The aim of this series of runs is to find the share of Te replaced by Se at which the density of ZnCd3Te3S (Amm2) reaches 5.50 g/cm³, within 0.01 g/cm³. Each run is a PBEsol calculation in VASP 6.6.1. Calculations in this data set can be run only at 0, 33.3, 66.7 and 100 %, and no intermediate settings are available.

A first calculation at 0 % returns 5.64 g/cm³. The search began at one end of the settings, where the result turned out too high. Only one direction was left open after that, and the following run, at 33.3 %, gave 5.57 g/cm³. A straight line through the last two runs reaches the target at about 67 %. The nearest available setting is 66.7 %, and the run there gives 5.49 g/cm³. This meets the target of 5.50 g/cm³ within the tolerance, and the search stopped after three runs in total.